## Locating a crystal with a given substitution energy among silver-doped crystals

Among 14 silver-doped crystals, we look for one with a substitution energy of 3.378 eV, within 0.400 eV. Each candidate is calculated in turn, using PBEsol in Quantum ESPRESSO.

We already have the distance to the site's neighbours for each candidate from previous calculations:

| candidate | crystal structure | defect | mean distance to neighbours (Å) |
|---|---|---|---|
| MgZnO2 | Pmn2_1 | Ag-doped, +1% biaxial strain in the (001) plane, cell of 32 atoms | 2.20 |
| Cr2CuSe4 | spinel | Ag-doped, cell of 28 atoms | 2.49 |
| Ni3Si | Cu3Au type | Ag-doped, cell of 32 atoms | 2.54 |
| Mg5Au | R32 | Ag-doped, cell of 24 atoms | 3.05 |
| AuPd | R-3m | Ag-doped, cell of 32 atoms | 2.81 |
| Pt | fcc | Ag-doped, cell of 27 atoms | 2.77 |
| SrF2 | fluorite | Ag-doped, cell of 24 atoms | 2.42 |
| Ti3In | P6_3/mmc | Ag-doped, cell of 24 atoms | 2.90 |
| Na2Ta4O11 | R-3c | Ag-doped, cell of 34 atoms | 2.63 |
| CsCdF3 | cubic perovskite | Ag-doped, cell of 35 atoms | 2.24 |
| Cd4Te2SeS | R3m | Ag-doped, cell of 32 atoms | 2.63 |
| Al8CdCu3 | Cmmm | Ag-doped, cell of 24 atoms | 2.60 |
| Si3SnO8 | Pmmm | Ag-doped, cell of 36 atoms | 2.01 |
| LaInAu | P-62m | Ag-doped, cell of 27 atoms | 2.98 |

Earlier results for silver-doped crystals show that those with a larger distance to the site's neighbours mostly have a lower substitution energy. This guides the choice of the next candidate.

The search begins with Ag-doped Cd4Te2SeS, which gives 1.340 eV. The value is below the target, so we turn to a crystal with a smaller distance to the site's neighbours. For Ag-doped Cr2CuSe4, at 2.49 Å, the result is 0.497 eV. Contrary to the rule of thumb, Ag-doped Cr2CuSe4 takes us further from the target. The distance to the site's neighbours is clearly not the only factor, and the search goes on. To bring the value up, we pick Ag-doped CsCdF3, whose distance to the site's neighbours of 2.24 Å is smaller. This yields 3.405 eV. So this crystal is the answer, matching 3.378 eV closely enough.